**Adjusting the strain along [110] under uniaxial stress to set the minimum direct gap of AlN (rock salt)**

The question was at which strain along [110] under uniaxial stress the minimum direct gap of AlN (rock salt) would reach 5.741 eV, within 0.005 eV. Calculations with PBEsol in VASP 6.6.1 were used to answer it. No settings other than -3, -2, -1 and 0 % could be used for the runs.

Starting at 0 %, the calculation gave 5.653 eV. A value that was too low came from the first run, which had used the outermost setting. This left settings on a single side, and the run with -1 % that came next gave 5.705 eV. A straight line through the two most recent runs met the target at roughly -1.7 %. Since -2 % was the nearest available setting, it was taken next. It gave 5.743 eV. With this value inside the tolerance, the search was complete after three runs.